The aim here is to find the pressure at which the elastic constant C12 of SiGe (zinc blende) reaches 59 GPa, to within 1 GPa. This was done with calculations using r2SCAN in VASP. Only a fixed set of settings was available for the calculations, namely 0, 1.5, 3, 4.5 and 6 GPa, so the answer has to be one of these.

The search began with a run at 6 GPa, giving 77 GPa. The first run used the setting at one end of the available range, and the value it gave was too high. This meant that only the settings on one side of it were left to try, so the next run used 3 GPa, which gave 65 GPa. A straight line through the last two runs reaches the target at about 1.5 GPa. The nearest available setting is 1.5 GPa, which gives 59 GPa. As this falls within the tolerance, no further runs were needed.

The following table brings together all of the runs, listed in the order they were completed.

| pressure (GPa) | C12 (GPa) |
|---|---|
| 6 | 77 |
| 3 | 65 |
| 1.5 | 59 |